### The band gap of crystals of space group C222 and the search for a wanted value

The question here is which of 11 crystals of space group C222 has a band gap of 2.56 eV, within 0.10 eV. The band gap is calculated with optB86b-vdW in VASP, for one candidate at a time. The crystal structures used here had been relaxed beforehand with PBEsol.

The mean atomic mass is already known for every candidate and is listed in the table below.

```
candidate,mean atomic mass (u)
WMo2Si6,60.5
Ti2SnO6,34.5
Ge2SnO6,40.0
Si2SnO6,30.1
Sn9Pb3O16,69.5
HfTa2Si4Ge2,88.7
Si2GeO6,25.0
SnC2O6,26.5
Si4GeSnO12,27.5
Cr2MoSi6,40.9
AuPtSn8,134.2
```

Earlier results for crystals of space group C222 show that those with a higher mean atomic mass mostly have a smaller band gap. This guides the choice among the candidates.

The first candidate is HfTa2Si4Ge2, whose band gap comes out as 0.00 eV.

Being too low, this points towards a lower mean atomic mass. The candidate Ge2SnO6, with a mean atomic mass of 40.0 u, gives 2.59 eV.

This meets the target 2.56 eV within the tolerance, and the search among the crystals concludes after two runs.